Picking one of the crystals of space group C2/m that contain palladium by its minimum optical phonon frequency

There are 13 crystals of space group C2/m that contain palladium to choose from. The target is a minimum optical phonon frequency of 88.8 cm⁻¹, with a tolerance of 2.0 cm⁻¹. The candidates are calculated one after another with EAM in LAMMPS. We begin with known values. The following table gives the volume per atom of each candidate from earlier calculations.

```
candidate  volume per atom (Å³)
CoPd5                    14.211
Au4Pd                    16.518
CuAgPd2                  14.673
NiPd                     13.121
AgAu3Pd2                 16.121
Ni3Pd2                   12.719
Fe3Ni2Pd                 12.009
AgAu3Pd4                 15.797
Co5Pd2                   12.357
Ni3Pd                    12.016
Ni7Pd                    11.463
Ni4Pd                    11.794
FeCo2Pd2                 12.837
```

The choice of candidate follows earlier results. For crystals of space group C2/m that contain palladium, the minimum optical phonon frequency mostly falls as the volume per atom rises.

1. For the first run, I chose Ni7Pd. Its calculated minimum optical phonon frequency is 116.7 cm⁻¹.
2. The value lies above the target. A crystal with a larger volume per atom is therefore next. This is CoPd5, at 14.211 Å³. The result is 89.6 cm⁻¹.

The target of 88.8 cm⁻¹ is met within the tolerance. The search over crystals took two runs.